Candidates come from a set of 11 crystals of space group Pmma, and PBE calculations in the unnamed plane-wave code give the volume per atom of each in turn until one reaches 30.78 Å³, within 0.80 Å³.

The table below lists the known mean atomic mass for every candidate.

| candidate | mean atomic mass (u) |
|---|---|
| P | 31 |
| IrAs | 134 |
| GaAs | 72 |
| KBr | 60 |
| NaF | 21 |
| KRe | 113 |
| MgNb2O4 | 39 |
| BaBe3H6 | 17 |
| Sb | 122 |
| BeTl | 107 |
| Si4S | 29 |

The choice follows a trend in earlier results for crystals of space group Pmma: where the mean atomic mass is higher, the volume per atom is mostly larger as well. For the first candidate, Si4S, the calculation yields a volume per atom of 22.61 Å³. The result lies below the target. We move to a higher mean atomic mass and take GaAs (72 u), which yields 20.24 Å³. The value for GaAs departs from the target instead of approaching it, so the mean atomic mass alone does not guide the search reliably. Further candidates follow. To bring the result up toward the target, we choose a higher mean atomic mass: Sb with 122 u, giving 32.14 Å³. From a straight line through the two latest points, the target lies at a mean atomic mass of about 116 u. Among the rest, KRe with 113 u is closest. It returns 30.27 Å³. The search therefore ends with this crystal as the one sought.